Screening crystals that contain aluminium for a specified band gap

Among 10 crystals that contain aluminium, a band gap of 1.9 eV (tolerance 0.1 eV) is sought. Each candidate is calculated in turn with r2SCAN using GPAW. All calculations start from structures previously relaxed with PBE. Known values of mean atomic mass for the candidates:

\begin{tabular}{lrr}
\hline
candidate & structure & mean atomic mass (u) \\
\hline
CeYAl4 & F-43m & 56 \\
Al4GaP5 & I-4 & 33 \\
Al4Ni3Pt & R3 & 60 \\
Al3InP4 & P-43m & 40 \\
Al4GaAs5 & Imm2 & 55 \\
NbAl2Ni & I-4m2 & 51 \\
AlGa5PN5 & P3m1 & 40 \\
ScAlInBiO6 & R3 & 49 \\
Al5Ga3N8 & P-4 & 29 \\
AlInCdTe4 & I-4 & 109 \\
\hline
\end{tabular}

Earlier results for crystals that contain aluminium show that those with a higher mean atomic mass mostly have a smaller band gap. This guides the choice.

For CeYAl4, the first candidate, the band gap comes out as 0.0 eV. Too low. The next choice is Al5Ga3N8, whose mean atomic mass is lower at 29 u. It yields 3.6 eV. The result exceeds the target. Next is a crystal with a higher mean atomic mass, Al4GaAs5 (55 u), which gives 1.8 eV. This crystal meets the criterion, so no further candidates are checked.